# Search among crystals that contain titanium for a target density of states near the Fermi level

Among 13 crystals that contain titanium, one with a density of states near the Fermi level of 0.24 states/eV per atom within 0.04 states/eV per atom is sought. PBEsol calculations in VASP treat one candidate at a time.

Earlier calculations provide the volume per atom for all candidates, as shown here.

<table>
<tr><th>candidate</th><th>structure</th><th>volume per atom (Å³)</th></tr>
<tr><td>TiTa2SiC2</td><td>P-3m1</td><td>12.5</td></tr>
<tr><td>Ti3Mo3Si4</td><td>Amm2</td><td>14.3</td></tr>
<tr><td>Ti3C2N</td><td>P-3m1</td><td>9.7</td></tr>
<tr><td>YTi2N</td><td>P6_3/mmc</td><td>16.0</td></tr>
<tr><td>TiNbMo2</td><td>P2/m</td><td>15.9</td></tr>
<tr><td>TiAlN2</td><td>Pmmn</td><td>8.8</td></tr>
<tr><td>Ti4Pd3Ir</td><td>P4/mmm</td><td>15.1</td></tr>
<tr><td>TiTaNb2N4</td><td>P4/mmm</td><td>10.2</td></tr>
<tr><td>Ti3Ni</td><td>R-3m</td><td>14.9</td></tr>
<tr><td>Ti3Zn</td><td>Pmm2</td><td>15.8</td></tr>
<tr><td>TiRh2W</td><td>P4/mmm</td><td>14.4</td></tr>
<tr><td>Ti2Al3RhRu4</td><td>P4mm</td><td>13.6</td></tr>
<tr><td>TiCuBi</td><td>P6_3/mmc</td><td>17.8</td></tr>
</table>

Within crystals that contain titanium, earlier data link a larger volume per atom with a higher density of states near the Fermi level in most cases. This guides the choice, and the rule is not applied beyond crystals that contain titanium. A first calculation for YTi2N yields 1.07 states/eV per atom. The next candidate, Ti3C2N, has a smaller volume per atom of 9.7 Å³ and gives 0.23 states/eV per atom. This matches the target of 0.24 states/eV per atom within the tolerance, so the crystal is the one looked for.